So here's the problem: for InSe (P6_3/mmc), what pressure gives a density of 5.383 g/cm³, to within 0.020 g/cm³? We'll work it out with MACE-MPA-0+D3(BJ) calculations in MACE. We can only run the calculation at a fixed set of settings, namely 0, 0.5, 1, 1.5 and 2 GPa.

The first run, at 2 GPa, gives 5.610 g/cm³. The current value is too high. It is known that pressure raises the density. Following that, the next setting is 1 GPa, with a result of 5.469 g/cm³. If we draw a straight line through the last two runs, it reaches the target at about 0.39 GPa. The nearest setting we can use is 0.5 GPa, and that gives 5.389 g/cm³. So the result falls within the tolerance, and the search is finished after three runs.